This search looks for the biaxial strain in the (001) plane at which the mean nearest-neighbour distance of HfSiC2 (P-4m2) comes to 1.9998 Å, to within 0.0020 Å. r2SCAN calculations, run in VASP 6.6.1. Runs are possible only at -2, -1, 0, +1 and +2 %.

The first calculation, at 0 %, returns 1.9961 Å. As stretching a crystal usually moves its atoms apart, a value that is too low calls for a step toward +2 %. That run gives 2.0131 Å.

The target lies between the results at 0 % and +2 %. Next run at +1 %: 2.0046 Å. 0 % and +1 % are adjacent settings whose results enclose 1.9998 Å. Neither is within tolerance, so the search stops without a match. 0 % is nearer, at 1.9961 Å. By linear interpolation the target would be reached at about +0.4 %.